**Band gap of AlB5N6 (P-62m) as a function of biaxial strain in the (0001) plane**

Calculations with PBE+D3(BJ) in SIESTA are used to find the biaxial strain in the (0001) plane at which AlB5N6 (P-62m) attains a band gap of 3.264 eV, to within 0.020 eV. Runs can be carried out at 0, +1.5, +3 and +4.5 %, and at no other setting.

The search begins at +3 %, where the result is 3.004 eV. To learn which way to move from a value below the target, a second calculation is carried out at 0 %. It gives 3.253 eV. This is within the tolerance, and the search ends after two runs.